Target mean nearest-neighbour distance within crystals of space group Imma

Target: a mean nearest-neighbour distance of 3.15 Å, within 0.03 Å, among 10 crystals of space group Imma. Candidates are run one by one with PBEsol in VASP 6.6.1. The table gives the known mean atomic mass for every candidate.

| candidate | mean atomic mass (u) |
|---|---|
| AlCoCu | 49.82 |
| AlGaO3 | 28.94 |
| VZnCrO4 | 33.19 |
| SnSO | 55.59 |
| BaIn2 | 122.32 |
| TiSnS4 | 49.14 |
| ZrSnS4 | 56.36 |
| HfSnS4 | 70.91 |
| Zr2SiN4 | 38.08 |
| InCu | 89.18 |

The choice is guided by earlier results for crystals of space group Imma: where the mean atomic mass is higher, the mean nearest-neighbour distance is mostly larger as well.

Calculated first, Zr2SiN4 has a mean nearest-neighbour distance of 2.00 Å. The result falls short, so the search moves to a higher mean atomic mass: InCu (89.18 u) yields 2.61 Å. Too low, so next is BaIn2, with its higher mean atomic mass (122.32 u). It comes out at 3.14 Å. The match to 3.15 Å identifies this crystal as the one sought. Three runs were made in all.